This exercise finds the biaxial strain in the (100) plane giving BaSrTiSnO6 (Pmmm) a density of 6.489 g/cm³, within 0.020 g/cm³. All runs are LDA calculations in VASP 6.6.1. The calculations can be set up for the following settings and no others: -1.2, 0, +1.2 and +2.4 %.

The search begins at 0 %, with a result of 6.390 g/cm³. So far the result is too low. We know that stretching a crystal usually lowers its density. This points to -1.2 % as the next setting, which gives 6.495 g/cm³. The deviation from the target of 6.489 g/cm³ is within the tolerance, so no further runs are needed. Interpolated between the runs, 6.489 g/cm³ corresponds to about -1.13 %.